Among 12 crystals that contain magnesium, we seek one whose band gap is 1.241 eV within 0.070 eV, calculating candidates one by one with PBE in VASP 6.6.1.

For each candidate, the formation energy is known from earlier calculations and appears in the following table.

| candidate | structure | formation energy (eV/atom) |
|---|---|---|
| Mg2CdPI2Cl | P4/mmm | -0.7132 |
| Mg3SnSe4 | Pm-3m | -0.9646 |
| MgZn2O3 | P2/m | -1.7725 |
| Mg2Zn3Cd2HgTe8 | Cm | -0.5141 |
| MgAl2As2 | R-3m | -0.3632 |
| Mg3Zn2Cd3O8 | Pmm2 | -1.6733 |
| Mg14ZnGa | Amm2 | -0.0194 |
| Mg3Cd3TeSe2S3 | P31m | -0.8989 |
| Ba2MgTeO6 | Fm-3m | -2.2962 |
| BaMg2Sb2 | P-3m1 | -0.7718 |
| MgIn5 | P-62m | -0.0109 |
| MgZn2SiO5 | P4/nmm | -2.1147 |

Within crystals that contain magnesium, those with a higher formation energy have mostly shown a smaller band gap in earlier results, and the selection follows this rule.

1. For Mg14ZnGa, the first candidate, the result is 0.000 eV.
2. With the result below the target, the search moves to a lower formation energy and takes Mg3SnSe4 (-0.9646 eV/atom), which gives 0.000 eV.
3. The value is too low, which points to a lower formation energy. The next candidate, MgZn2SiO5 at -2.1147 eV/atom, gives 1.905 eV.
4. The last two results, taken along a straight line, suggest a formation energy of roughly -1.7138 eV/atom. Among the candidates left, Mg3Zn2Cd3O8 with -1.6733 eV/atom is the closest match and gives 0.827 eV.
5. Following a straight line through the two latest results, the target lies at a formation energy near -1.8428 eV/atom, so MgZn2O3 (-1.7725 eV/atom), the nearest remaining candidate, is tried and gives 1.255 eV.

With this result the crystal sought is found, and no further candidates are examined.